The search covers 10 crystals of space group R-3 and looks for a transverse speed of sound of 2.190 km/s, allowing 0.100 km/s. Candidates are calculated singly with SevenNet-l3i5, using SevenNet. The table below lists the mean nearest-neighbour distance of each candidate, as known from earlier calculations.

```
candidate  mean nearest-neighbour distance (Å)
Li2NbVO6                                 1.932
NiPt3As8                                 2.445
InSbF6                                   2.056
Ti2SnPbO6                                2.001
Al3GaS6                                  2.394
ZnIn2SiO6                                1.912
Al3GaSe6                                 2.563
La2ScAlO6                                2.048
Al3GaO6                                  1.878
VAl3O6                                   1.889
```

Earlier results for crystals of space group R-3 indicate that a larger mean nearest-neighbour distance mostly goes with a lower transverse speed of sound, and the workflow uses this to choose among the candidates.

The search starts with Li2NbVO6, and the calculation gives 4.372 km/s. Since the result lies above the target, a crystal with a larger mean nearest-neighbour distance is taken next: NiPt3As8, at 2.445 Å, which gives 2.200 km/s. With this value the crystal meets the requirement, and no further candidates need to be calculated.